Among 11 films that contain phosphorus, I looked for one with an ionisation energy of 5.869 eV, within 0.020 eV, calculating one at a time with HSE06@PBE in GPAW 26.7.0. For the geometries, I used structures relaxed with PBEsol. Here is the band gap for each candidate, taken from earlier calculations:

```json
[
  {"candidate": "Al3Sb2P(100)", "crystal structure": "Imm2", "film": "10.5 Å", "band gap (eV)": 1.24},
  {"candidate": "AlIn2SbP2(100)", "crystal structure": "Imm2", "film": "8.4 Å", "band gap (eV)": 1.59},
  {"candidate": "Ga3AsP2(100)", "crystal structure": "Cmc2_1", "film": "17.5 Å", "band gap (eV)": 1.90},
  {"candidate": "AlGa2In2P5(010)", "crystal structure": "Cm", "film": "7.9 Å", "band gap (eV)": 2.05},
  {"candidate": "Al2InAs2P(010)", "crystal structure": "Cm", "film": "4.1 Å", "band gap (eV)": 2.60},
  {"candidate": "Al2BP3(100)", "crystal structure": "I-4m2", "film": "7.2 Å", "band gap (eV)": 1.02},
  {"candidate": "Al2GaAs2P(100)", "crystal structure": "Imm2", "film": "7.9 Å", "band gap (eV)": 1.81},
  {"candidate": "AlGaInP3(11-20)", "crystal structure": "P3m1", "film": "4.0 Å", "band gap (eV)": 2.69},
  {"candidate": "Al2Ga3AsP4(010)", "crystal structure": "Cm", "film": "5.8 Å", "band gap (eV)": 1.07},
  {"candidate": "Mg2Be4P3N(010)", "crystal structure": "Cm", "film": "3.5 Å", "band gap (eV)": 3.17},
  {"candidate": "Al2GaAsP2(11-20)", "crystal structure": "P3m1", "film": "7.8 Å", "band gap (eV)": 1.88}
]
```

Earlier results for films that contain phosphorus show that those with a larger band gap mostly have a higher ionisation energy as well, so I used that to guide the choice. I started with AlGaInP3(11-20), which gave 6.108 eV. To bring the value down, I chose AlGa2In2P5(010), with a smaller band gap of 2.05 eV, and it gave 5.851 eV. So the answer is AlGa2In2P5(010), at 5.851 eV. It took two runs.